Selecting a crystal by bulk modulus from crystals of the CdI2 type

We search 9 crystals of the CdI2 type for a bulk modulus of 39 GPa, within 1 GPa, running rVV10 in the unnamed code on a single candidate at each step. Earlier calculations give the mean nearest-neighbour distance of each candidate, as listed below.

```
candidate	mean nearest-neighbour distance (Å)
VCl2	2.505
MoTe2	2.780
NiO2	1.896
SiS2	2.336
CdI2	3.043
CoCl2	2.455
PtS2	2.434
PdSe2	2.579
MoSe2	2.588
```

Among crystals of the CdI2 type, a larger mean nearest-neighbour distance mostly goes with a lower bulk modulus, according to earlier results. The search uses this to choose among the candidates. First, we calculate NiO2 and obtain 79 GPa. The result lies above the target. We move to a larger mean nearest-neighbour distance and take PdSe2 (2.579 Å), which yields 62 GPa. To bring the result down toward the target, we choose a larger mean nearest-neighbour distance: MoTe2 with 2.780 Å, giving 40 GPa. This crystal is the one the search looks for, so the search ends here.